The question addressed here is at which pressure the lattice parameter c of Si4Ge3Sn4C5 (P3m1) reaches 26.2335 Å, within 0.0300 Å, and it is answered by LDA calculations in CP2K 2026.2. Calculations are available only at 0, 1.5, 3 and 6 GPa, so the answer can be given only in terms of these settings.

The first setting tried is 0 GPa, which gives 26.3715 Å. The present value is too high. Given that pressure usually shortens the lattice parameters, the appropriate step is towards 3 GPa, and the run at that setting returned 26.0581 Å. From a straight line through the last two results, the target should be reached at about 1.3 GPa, and the run at the nearest available setting, 1.5 GPa, yields 26.2154 Å. This lies within the tolerance of the target, and the search therefore ends here.